The question for Sr2Nb2O7 (Cmc2_1) is at which biaxial strain in the (100) plane its volume per atom reaches 13.613 Å³, within 0.010 Å³. We are answering it with r2SCAN calculations in VASP 6.6.1. Only -1.5, -1, -0.5 and 0 % are open to us as settings for the runs.

We started at 0 % and got 13.904 Å³.

Our current value is too high, and stretching a crystal usually gives it more volume. That tells us which side to search, so the next setting was -1 %, giving 13.710 Å³.

The linear estimate from the two most recent runs is about -1.50 %, so we went to the nearest available setting, -1.5 %. That gives 13.611 Å³.

With 13.611 Å³ at -1.5 %, the target of 13.613 Å³ is met, and we stop there after three runs.

Below is the complete list of runs, kept in the order they were made.

```
strain (%)  volume per atom (Å³)
0                         13.904
-1                        13.710
-1.5                      13.611
```